Screening crystals that contain scandium by minimum direct gap

Which of 12 crystals that contain scandium has a minimum direct gap of 1.54 eV, within 0.10 eV? We calculate the minimum direct gap for one candidate at a time with G0W0@PBEsol in VASP. The structures were relaxed beforehand with PBE. The table gives the known mean atomic mass of each candidate.

```
candidate,mean atomic mass (u)
ScCuS2 (P3m1),43
ScAlGaN3 (Imm2),31
ScF3 (ReO3 type),25
ScInN2 (P4/nmm),47
KScTeS (R3m),61
YScGa4N6 (Cm),41
ScTaPd2Ge2 (R3m),97
ScInN2 (P-4m2),47
ScBiO3 (R3m),60
YScGaN3 (P3m1),41
Y2ScInN4 (I-4m2),49
ScGaN2 (P3m1),36
```

A guide for crystals that contain scandium: when the mean atomic mass is higher, the minimum direct gap is mostly smaller. Earlier results show this.

Starting with KScTeS, we obtain 2.68 eV. Since the value is too high, the next candidate has a higher mean atomic mass. That is ScTaPd2Ge2, with 97 u. Its result is 1.55 eV. So this crystal is the one. The search took two runs.